### Searching among crystals of space group I-4 for a chosen elastic constant C13

We now ask which of 17 crystals of space group I-4 has an elastic constant C13 of 124.4 GPa, within 4.0 GPa. The elastic constant C13 is calculated with SevenNet-0 in SevenNet 0.13.0, one candidate at a time. For reference, we list the volume per atom of each candidate. These values come from earlier calculations.

| candidate | volume per atom (Å³) |
|---|---|
| Mg2SiSnAs4 | 26.30 |
| WPb2TeO8 | 15.80 |
| La2NbVO8 | 14.19 |
| Si9Sn | 21.48 |
| Sr2WTeO8 | 15.45 |
| SiGeSn2O8 | 10.47 |
| HfSi2SnO8 | 9.97 |
| YTaSiGeO8 | 10.63 |
| Mg2SiSnP4 | 23.40 |
| ZrHfGeSnO8 | 11.26 |
| YV2InO8 | 11.88 |
| HfNbSi2O8 | 9.85 |
| BeMoO4 | 20.41 |
| AlIn4As5 | 28.31 |
| MgAlGaSe4 | 26.13 |
| LuYV2O8 | 11.91 |
| Al4GaP5 | 20.87 |

In earlier results for crystals of space group I-4, crystals whose volume per atom is larger mostly have an elastic constant C13 that is lower. This gives us a reasonable order in which to try the candidates.

1. We begin with MgAlGaSe4, which gives 27.8 GPa.
2. Since the value is too low, the next candidate should have a smaller volume per atom. We take HfSi2SnO8, with 9.97 Å³, which gives 138.6 GPa.
3. From a linear estimate based on the last two runs, the target should lie at a volume per atom near 12.04 Å³. The closest candidate left is LuYV2O8, with 11.91 Å³. Its result is 98.6 GPa.
4. The last two results give a linear estimate. The target should lie at a volume per atom of about 10.66 Å³. Among those left, YTaSiGeO8 is closest at 10.63 Å³. It yields 112.5 GPa.
5. We are below the target, and a crystal with a smaller volume per atom comes next: SiGeSn2O8, at 10.47 Å³. Its result is 124.9 GPa.

This is close enough to the target, so we have found the crystal in question.